### Searching crystals of space group Imm2 for the desired Debye temperature

Among 9 crystals of space group Imm2, the one with a Debye temperature of 374 K, within 20 K, was sought by calculating one candidate after another with SevenNet-l3i5 in SevenNet.

The table below lists the mean nearest-neighbour distance of each candidate, as known from earlier calculations.

```json
[
  {"candidate": "ZnCdHgSe3", "mean nearest-neighbour distance (Å)": 2.5995},
  {"candidate": "Co3Pd", "mean nearest-neighbour distance (Å)": 2.4773},
  {"candidate": "MoSi2C3", "mean nearest-neighbour distance (Å)": 1.9060},
  {"candidate": "AlB2P3", "mean nearest-neighbour distance (Å)": 2.0303},
  {"candidate": "Ca3Al2GaSb", "mean nearest-neighbour distance (Å)": 2.8727},
  {"candidate": "Fe3NiB4", "mean nearest-neighbour distance (Å)": 1.9520},
  {"candidate": "Ta4Si7Ge", "mean nearest-neighbour distance (Å)": 2.6641},
  {"candidate": "CoCu3Ag", "mean nearest-neighbour distance (Å)": 2.5130},
  {"candidate": "MgSc2ZnAl2O8", "mean nearest-neighbour distance (Å)": 1.9761}
]
```

For crystals of space group Imm2, previous results indicate that the Debye temperature is mostly lower when the mean nearest-neighbour distance is larger, and the search made use of this.

For Fe3NiB4, the first candidate, the calculated Debye temperature is 575 K. Since the result lies above the target, the next candidate has a larger mean nearest-neighbour distance. It is CoCu3Ag, at 2.5130 Å, and it gives 284 K. The value is too low, which points to a crystal with a smaller mean nearest-neighbour distance, and Co3Pd, whose mean nearest-neighbour distance is 2.4773 Å, yields 360 K. That matches 374 K within the tolerance, so this crystal is the one being looked for.